The task: find which of 12 crystals of space group R3m that contain tin reaches a mean nearest-neighbour distance of 2.452 Å, within 0.040 Å, calculating one candidate at a time with PET-OMAD-S in UPET. For all candidates the mean atomic mass is known beforehand:

| candidate | mean atomic mass (u) |
|---|---|
| Cd2SnPb2S5 | 91.82 |
| CdSnAsP | 84.25 |
| HgSnAsN | 102.06 |
| Cd2SnPb2Te5 | 139.59 |
| Si5Ge2Sn3 | 64.18 |
| SnPb4Te4Se | 153.69 |
| GeSnCS | 58.85 |
| Mg4Si3SnN8 | 25.77 |
| Si2GeSn2C3 | 50.28 |
| Ge9Sn | 77.24 |
| Cd2SnPb2Se5 | 115.28 |
| SiSn2Pb | 118.18 |

The choice is guided by earlier results for crystals of space group R3m that contain tin: where the mean atomic mass is higher, the mean nearest-neighbour distance is mostly larger as well.

The first candidate is Cd2SnPb2S5, with a mean nearest-neighbour distance of 2.809 Å. This is above the target. A candidate with a lower mean atomic mass should help, and GeSnCS has one, at 58.85 u. Its result is 2.189 Å. Through the last two results, a straight line meets the target near a mean atomic mass of 72.84 u. Ge9Sn, with 77.24 u, is closest of those left and gives 2.471 Å. This crystal is the one looked for, found after three runs.